In this exercise we search among 15 films with (110) faces for one whose electron affinity is 1.0 eV within 0.1 eV. Each candidate is calculated in turn with MS2 in GPAW 26.7.0. The calculations were done on structures relaxed beforehand with a separate method, PBEsol.

From earlier calculations we have the band gap for each candidate. These values are shown below.

```
candidate       crystal structure                     film  band gap (eV)
InAs(110)                       –   9 Å, As at the surface           1.06
Ga2AsP(110)                     –    8 Å, P at the surface           1.29
Ga2SbAs(110)                    –   8 Å, Sb at the surface           0.55
GeS2(110)                   I-42d                    9.8 Å           2.36
KNaLi2Te2(110)               Pmma                    9.3 Å           2.53
GeSn(110)             zinc blende         10.8 Å, H-capped           0.76
CsCl(110)               rock salt                    7.3 Å           4.55
GaP(110)              zinc blende                    5.8 Å           0.55
GaN(110)              zinc blende                   11.1 Å           1.75
In2SbAs(110)                    –   9 Å, Sb at the surface           0.70
LiAgCl2(110)               P4/mmm                    5.3 Å           2.05
InN(110)                        –  11 Å, In at the surface           0.48
GaAs(110)             zinc blende                    4.0 Å           1.70
CsLi2Cl3(110)                Cmcm                   14.6 Å           6.10
PbS(110)                rock salt                   12.5 Å           1.14
```

Earlier results for films with (110) faces show that band gap and electron affinity mostly move in opposite directions, so that a larger band gap tends to go with a smaller value of electron affinity. We use this to guide the choice among the candidates.

The first candidate is InAs(110), and its electron affinity comes out as 4.0 eV. The value lies above the target, so the next candidate should have a larger band gap. We take CsCl(110), with 4.55 eV, and obtain 1.0 eV. This is the crystal we were looking for, and it took two runs to find it.